Target: a Fermi velocity of 8.71 ×10⁵ m/s for NbN (rock salt), within 0.02 ×10⁵ m/s. Calculations with rev-vdW-DF2 in Quantum ESPRESSO 7.5 search over pressure. Structures were relaxed beforehand with PBE. The search is limited to runs at 0, 2.5, 5, 7.5 and 10 GPa.

Starting at 0 GPa gives 8.54 ×10⁵ m/s. The first run sat at the edge of the settings and fell short. Only one side is left to try. 2.5 GPa comes next and yields 8.62 ×10⁵ m/s. On a straight line through the last two points, the target lies at about 5.3 GPa. A run at the nearest setting, 5 GPa, gives 8.70 ×10⁵ m/s. This is within tolerance of the target, 8.71 ×10⁵ m/s, and the search ends after three runs.